At what share of Ba replaced by Sr does the mean nearest-neighbour distance of BaTiO3 (cubic perovskite) reach 2.0973 Å, to within 0.0020 Å? We answer this with calculations using LDA in Quantum ESPRESSO 7.5. Calculations can only be run at the following settings: 0, 33.3, 66.7 and 100 %.

At 0 %, the first calculation gives 2.1362 Å. At the extreme setting the value is too high. With no setting further out to try, the search has to continue on the opposite side, and 33.3 % is the next candidate. Its result is 2.1176 Å.

A linear estimate from the last two runs puts the target at about 70 %. The nearest setting we can use is 66.7 %, giving 2.0986 Å. That is within the tolerance, so the search finishes after three runs.